### Searching crystals of space group R-3m for a target density

Target: a density of 8.9 g/cm³ ± 0.2 g/cm³, sought among 11 crystals of space group R-3m. Each candidate is a separate PBEsol calculation in GPAW 26.7.0. The table below gives the known mean atomic mass for every candidate.

```
candidate   mean atomic mass (u)
Pd3Bi2S2                   114.5
CsBiTe2                    149.3
TiNb                        70.4
CuInS2                      60.6
Pb2TeSe                    155.2
CrIn2FeCu4                  74.0
FeRuBi2O6                   67.1
LiYS2                       40.0
SrCu4As2                    70.2
TiCu                        55.7
YCo3                        66.4
```

Earlier work on crystals of space group R-3m suggests that their mean atomic masses and densities mostly rise together, a higher mean atomic mass going with a higher density. That guided the selection here.

A first calculation for SrCu4As2 returns 7.1 g/cm³. As the result falls short of the target, the next candidate has a higher mean atomic mass. CrIn2FeCu4 (74.0 u) yields 8.8 g/cm³. This crystal is therefore the one sought, and the search ends here.